For Mg2CdHgTe4 (Cm), we want the biaxial strain in the (001) plane at which its volume per atom equals 33.70 Å³ within 0.04 Å³. Runs with PBEsol in VASP 6.6.1 settle this. The settings available for the runs were -1.5, -0.75, 0, +0.75 and +1.5 %, and no others.

Starting with -1.5 %, we get 33.47 Å³. The value so far is too low. Since stretching a crystal usually gives it more volume, the next setting should lie on the side that corrects this, so we try -0.75 %, which gives 33.68 Å³. This run, at -0.75 %, gives 33.68 Å³ and meets the target, so we stop after two runs.